**Identifying a crystal with a target volume per atom among crystals of space group Cm**

We sought, among 12 crystals of space group Cm, a crystal with a volume per atom of 26.202 Å³ to within 0.700 Å³. Candidates were calculated one after another with PET-MAD-S 1.6 using UPET 0.3.1. The candidates and their previously known mean atomic mass are as follows.

```
candidate   mean atomic mass (u)
Al5SbAs3P3                    48
Al3GaInSb5                    87
CdHgS2                        94
SnPb5Se3S3                   124
GaAlN2                        31
Zr2HfNb2N5                    62
AuHgPbSb2                    170
Zr6HfCN6                      59
Zn3Cd2SeS4                    63
Ga3AlAs4                      67
Si2Ge3Sn5                     87
ZrHf5Ga2N2                   115
```

Earlier results for crystals of space group Cm show that those with a higher mean atomic mass mostly have a larger volume per atom. This trend was used to guide the choice among the candidates.

The first candidate, SnPb5Se3S3, gives a volume per atom of 27.825 Å³.

To lower the result, we selected a crystal with a lower mean atomic mass: CdHgS2, at 94 u. Its calculation yields 25.779 Å³.

As this value matches the target within the tolerance, the search ends with this crystal, after two runs in total.